# Finding the biaxial strain in the (001) plane at which Sr2TaAlO6 (P4/mmm) reaches a set density

Problem: at which biaxial strain in the (001) plane does the density of Sr2TaAlO6 (P4/mmm) reach 6.546 g/cm³, within 0.006 g/cm³? Calculations with r2SCAN in VASP 6.6.1 answer this. Only the following settings are available: 0, +0.5, +1 and +1.5 %.

To begin, +1 % is tried, giving 6.502 g/cm³. Here the value is too low. It is known that stretching a crystal usually lowers its density, so +0.5 % is chosen next. The run gives 6.545 g/cm³. Since this lies within the tolerance of the target value, no further runs are needed.